Determination of the pressure at which PbSe (rock salt) attains a target minimum direct gap

For PbSe (rock salt), the pressure giving a minimum direct gap of 0.374 eV, with a tolerance of 0.010 eV, was searched for. The calculations were carried out at the PBE level using ABINIT. For this search, computations are limited to the settings 0, 1, 2 and 4 GPa.

A first calculation was made at 0 GPa, yielding 0.434 eV. A value above the target was obtained in the first run, which used a setting at one end of the range. The search is therefore continued on the one remaining side, with 1 GPa. The result is 0.372 eV. The target of 0.374 eV is thus met within the tolerance, and the search is ended after two runs. By interpolation between the runs, exactly 0.374 eV would be reached at about 0.97 GPa.